## Finding the share of Sb replaced by Bi that gives Ge2Sb2Te5 (Cm) the wanted lattice parameter c

The goal is to find the share of Sb replaced by Bi at which the lattice parameter c for Ge2Sb2Te5 (Cm) comes to 9.6382 Å, within 0.0080 Å. I ran MACE-MPA-0 calculations in MACE 0.3.16 at several settings. Only 0, 25, 50, 75 and 100 % are available as settings for the runs, so intermediate values can't be checked directly.

The first setting tried is 100 %, which gives 9.7880 Å. Since the first run used an extreme setting and its value was too high, the search can only move one way from there. The next run, with 75 %, gave 9.7610 Å. The value moved towards the target without reaching it, so 50 %, further along, is next. It comes out at 9.7479 Å. Still not there, though the change went the right way. The next run, at 25 %, gives 9.6827 Å. Drawing a straight line through the last two results puts the target at roughly 8 %. The closest available setting, 0 %, gives 9.6366 Å. Good enough, as it's inside the tolerance, and the search ends there.